## Density of Cu5AgSn2 (Pm) as a function of biaxial strain in the (010) plane

We determine, with PBEsol in GPAW, the biaxial strain in the (010) plane at which Cu5AgSn2 (Pm) attains a density of 9.320 g/cm³ to within 0.020 g/cm³. The accessible settings are restricted to -2, -1, 0, +1 and +2 %.

Starting at 0 % gives 9.400 g/cm³. With the value too high, the next step follows from physics: stretching a crystal usually lowers its density. Hence +2 %, giving 9.232 g/cm³. The linear estimate is about +1.0 %. Its nearest available setting, +1 %, returns 9.319 g/cm³. With this result within tolerance, the search for 9.320 g/cm³ ends.

The complete sequence of runs is given in the following table.

```
strain (%)  density (g/cm³)
0                     9.400
2                     9.232
1                     9.319
```